# Finding the pressure that gives Mo2C (Pbcn) a chosen mean nearest-neighbour distance

This search looks for the pressure that gives Mo2C (Pbcn) a mean nearest-neighbour distance of 2.1187 Å, to within 0.0010 Å. Each run is a CHGNet 0.3.0 calculation in the chgnet package. The possible settings are 0, 2.5, 5 and 7.5 GPa. Values between them were not calculated.

The search starts at 0 GPa. This gives 2.1223 Å. The last result was too high. In general, pressure usually brings the atoms closer together. This led to 5 GPa as the next setting, with a result of 2.1102 Å. A straight line through the last two runs reaches the target at about 1.5 GPa. The nearest available setting is 2.5 GPa. It gives 2.1156 Å. The search found no setting within the tolerance. The target of 2.1187 Å falls between the results for 0 GPa and 2.5 GPa. No setting lies between these two. The best result is that for 2.5 GPa, 2.1156 Å. A linear estimate puts the target at about 1.3 GPa.